This section asks which of 11 crystals that contain zinc reaches a band gap of 1.82 eV, to within 0.07 eV. Candidates are calculated one by one with PBEsol in FLEUR MaX-R8.1. Structural relaxation preceded these calculations and was done with PBE.

The table below gives the known mean atomic mass for every candidate.

| candidate | structure | mean atomic mass (u) |
|---|---|---|
| ZnAu2Sb2 | I4/mmm | 141 |
| ZnCdSiS4 | Imma | 48 |
| TiZn | R-3m | 57 |
| ZnCd3Se3S | Pm | 84 |
| MgZn3O4 | Pm | 36 |
| MgSc4ZnN4F4 | F-43m | 29 |
| ZnSnAsP | Pmm2 | 72 |
| MgZn2HgO4 | P3m1 | 52 |
| Zn3CdSe2S2 | P3m1 | 66 |
| ZnAl | Pmma | 46 |
| ZnSiO3 | C2/m | 28 |

Earlier results for crystals that contain zinc point to a relation between mean atomic mass and band gap. A higher mean atomic mass mostly comes with a smaller band gap. The search is guided by this relation.

The first candidate is ZnAl. Its band gap comes out as 0.00 eV. Being below the target, this calls for a candidate with a lower mean atomic mass. ZnSiO3, at 28 u, gives 2.61 eV. A straight line through the last two results puts the target at a mean atomic mass of about 33 u. Of the crystals left, MgZn3O4 comes nearest (36 u) and gives 1.17 eV. Line through the last two results: mean atomic mass ≈ 32 u. Nearest candidate left is MgSc4ZnN4F4 at 29 u. It gives 1.79 eV. This crystal is therefore the one that was sought.